Calculations with PBEsol in VASP determine at which biaxial strain in the (001) plane the volume per atom of Cu2HgSiTe4 (I-42m) reaches 27.14 Å³, to within 0.04 Å³. No setting other than -3.6, -2.4, -1.2 and 0 % can be run.

Run one, at 0 %: 27.37 Å³.

The current value is too high, and stretching a crystal usually gives it more volume. This points to -1.2 % as the next setting. It gives 27.13 Å³.

That result meets the target of 27.14 Å³ within the tolerance. The search stops after two runs.

By interpolation, the setting for exactly 27.14 Å³ is about -1.15 %.